Among 12 crystals that contain magnesium, we seek one with a volume per atom of 23.0 Å³, allowing a deviation of 0.6 Å³. Each candidate is calculated separately with PBEsol, using the unnamed plane-wave code. The following table lists the candidates together with their mean atomic masses, which were available beforehand.

| candidate | structure | mean atomic mass (u) |
|---|---|---|
| Lu2MgH6 | P-3m1 | 42 |
| MgB2C2 | Pnnm | 14 |
| MgO2 | Pa-3 | 19 |
| MgO2 | Pnma | 19 |
| MgZn2O3 | P-3m1 | 34 |
| MgF | I4/mmm | 22 |
| MgCu2 | cubic Laves | 50 |
| MgPb2TeO6 | Fm-3m | 66 |
| MgSb | rock salt | 73 |
| MgSi | Cmcm | 26 |
| MgF2 | Pa-3 | 21 |
| Mg2Si | antifluorite | 26 |

Among crystals that contain magnesium, earlier results indicate that a higher mean atomic mass mostly goes with a larger volume per atom, so the search was steered by the mean atomic mass of each candidate.

Calculating MgZn2O3 first yields a volume per atom of 9.6 Å³. The value falls short, so MgSb is calculated next, as its mean atomic mass of 73 u is higher. This gives 25.3 Å³. A straight line through the last two results puts the target at a mean atomic mass of about 67 u. Of the candidates left, MgPb2TeO6 comes closest, with 66 u, and gives 12.7 Å³. For this search, the expected mean atomic mass lay between 66 u and 73 u, as indicated by the results so far and by the rule used to choose candidates. Since no untried candidate has a mean atomic mass in that window, the search was ended there. The closest value came from MgSb, at 25.3 Å³.